### Dependence of the lattice parameter c of GeO2 (Pbcn) on the share of Ge replaced by Ti

The aim is to find the share of Ge replaced by Ti at which the lattice parameter c of GeO2 (Pbcn) reaches 4.858 Å, within 0.009 Å. Calculations with rigid-ion Morse in LAMMPS are used to answer this. Calculations are available only at the settings 0, 25, 50, 75 and 100 %.

A first calculation at 0 % gives a value of 4.768 Å.

The result of the first run, made at an end of the range, is too low. Only settings on one side are left, and 25 % comes next, giving 4.813 Å.

A straight line through the last two runs reaches the target at about 50 %. The nearest available setting is 50 %, which gives 4.856 Å.

That result is within the tolerance, and the search is complete after three runs.